Using PBE+D3(BJ) in VASP, we calculate the refractive index of 12 crystals of space group Cm one at a time until one reaches 3.24, within 0.07.

Earlier calculations provide the band gap for all of the candidates, summarised in the table that follows.

```
candidate	band gap (eV)
Mg2Br3Cl	4.589
ZnSnS2	1.082
Mg4I3Br5	3.661
Be2BrCl3	6.074
W2SeS3	0.880
Be2Br3Cl	5.509
WMo3S8	0.814
Be2IBr3	4.854
Mg4I5Br3	3.640
BeSnS2	1.300
Mg2BrCl3	4.944
WMoO4	0.801
```

Among crystals of space group Cm, a larger band gap has mostly gone together with a lower refractive index in earlier results, and the search makes use of this.

For Mg2BrCl3, the first candidate, the calculated refractive index is 1.73.

That falls short of the target, which points to a smaller band gap. The next candidate is WMo3S8 (0.814 eV), and it yields 3.56.

A straight line through the last two results puts the target at a band gap of about 1.536 eV. Among the remaining candidates, BeSnS2 comes nearest, at 1.300 eV, and it gives 2.93.

A linear estimate from the last two results suggests a band gap near 1.061 eV. The closest remaining candidate is ZnSnS2, with 1.082 eV, which yields 3.23.

The search thus ends with this crystal, which matches the target of 3.24 within the tolerance. In total it took four runs.